Candidates: 9 crystals that contain cadmium. Target elastic constant C12 30.54 GPa ± 4.00 GPa. One calculation per candidate, MACE-MPA-0+D3(BJ), MACE.

Formation energy for each candidate, from earlier calculations:

| candidate | formation energy (eV/atom) |
|---|---|
| MgZnCd2Se4 (P3m1) | −0.7561 |
| CdTe2 (Pa-3) | −0.2109 |
| CdS (zinc blende) | −0.6808 |
| Cd3H4O5 (P-3m1) | −1.2059 |
| CdHgTeSe (P3m1) | −0.2785 |
| CdS (wurtzite) | −0.6845 |
| ZnGa4CdO8 (F-43m) | −1.9188 |
| Cd3Hg2SeS4 (R3m) | −0.4705 |
| Zn2Ga2CdO6 (R3m) | −1.6704 |

For crystals that contain cadmium, earlier results give a trend: where the formation energy is higher, the elastic constant C12 is mostly lower. The choice of candidates follows this.

Began with CdS (wurtzite), which gives 53.87 GPa. Above target, so higher formation energy next: CdHgTeSe, formation energy −0.2785 eV/atom, gives 38.16 GPa. Above target. The next candidate, CdTe2, has a higher formation energy of −0.2109 eV/atom and returns 31.26 GPa. That meets the target of 30.54 GPa, so this crystal is the one looked for. Stopped after three runs.